### Finding the pressure that gives InP (zinc blende) the wanted band gap

Here the target is a band gap of 0.912 eV for InP (zinc blende), within 0.020 eV, and the quantity we vary is the pressure. Calculations are done with PBEsol+D3(BJ) in SIESTA 5.4.2. Keep in mind that calculations are available only at 0, 2, 4 and 6 GPa, so the answer has to be one of these settings.

The first run, at 0 GPa, gives 0.752 eV. A value that is too low at an extreme setting leaves only one direction open. Accordingly, 2 GPa was examined next, and it gave 0.915 eV. That is within the tolerance, which ends the search after two runs.